**What biaxial strain in its plane gives PtSnSe2S2 (single layer) the electron affinity we are after**

Calculations with PBE, run in GPAW, are used to find the biaxial strain in its plane that brings the electron affinity of PtSnSe2S2 (single layer) to 4.76 eV, allowing 0.01 eV either way. Each structure had first been relaxed with PBEsol, a separate method from that used for the calculations themselves. Only certain settings are open to the calculations here, namely 0, +1.5, +3 and +4.5 %.

We begin at 0 %, which yields 4.66 eV. The search began at an extreme setting, and the result came out too low. That leaves settings on one side only. Trying +1.5 % next gives 4.70 eV.

The direction was right but the step too short, so the next run goes further, to +3 %, and yields 4.73 eV. A linear estimate from the last two runs points to roughly +4.5 %, so the next run is at +4.5 %, the nearest available, giving 4.76 eV. The result is within the tolerance, so the search finishes after four runs.

The table below lists every calculation described above, in the order in which it was carried out.

| strain (%) | electron affinity (eV) |
|---|---|
| 0 | 4.66 |
| 1.5 | 4.70 |
| 3 | 4.73 |
| 4.5 | 4.76 |